## Tuning the volume per atom of Zr2HfTaO8 (P-4m2) by biaxial strain in the (100) plane

Search over biaxial strain in the (100) plane for Zr2HfTaO8 (P-4m2). Goal: volume per atom = 10.51 Å³ within 0.02 Å³. Runs: PET-OMAD-S, UPET. Runs are available only at -3, -2, -1 and 0 %.

At 0 %: 10.79 Å³. -2 % was chosen next because stretching a crystal usually gives it more volume and the value so far is too high. It gives 10.52 Å³. The result is close enough to 10.51 Å³. Search ends.